**Which of the crystals that contain hydrogen has the formation energy we want**

We search 12 crystals that contain hydrogen for a formation energy of -0.3407 eV/atom, within 0.0500 eV/atom, calculating one candidate at a time with rev-vdW-DF2 in VASP 6.6.1.

From earlier calculations we already have the mean nearest-neighbour distance of each candidate, and we put them in a table.

| candidate | structure | mean nearest-neighbour distance (Å) |
|---|---|---|
| PdH12N6O4 | C2/m | 1.1292 |
| MnH4Cl2O2 | C2/m | 1.3798 |
| HfH2 | I4/mmm | 2.0394 |
| ZrCoH3 | Cmcm | 1.7434 |
| NiH2O2 | P3m1 | 1.1793 |
| TiH2 | fluorite | 1.9077 |
| Sn2H2O | C2/m | 2.0030 |
| BaInH2N | P-6m2 | 2.3469 |
| CoGeH3 | Cmcm | 1.4342 |
| CuBiHN | R3m | 2.1080 |
| InPbH2N | P-6m2 | 2.2387 |
| MgAl2H8 | P-3m1 | 1.6421 |

Among crystals that contain hydrogen, a larger mean nearest-neighbour distance mostly goes with a higher formation energy, judging by earlier results. That guides our choice here.

We try CoGeH3 first and find 0.2313 eV/atom. Since we're above the target, we try PdH12N6O4, with its smaller mean nearest-neighbour distance of 1.1292 Å. It gives -0.3558 eV/atom. This crystal fits -0.3407 eV/atom, and the search ends here after two runs.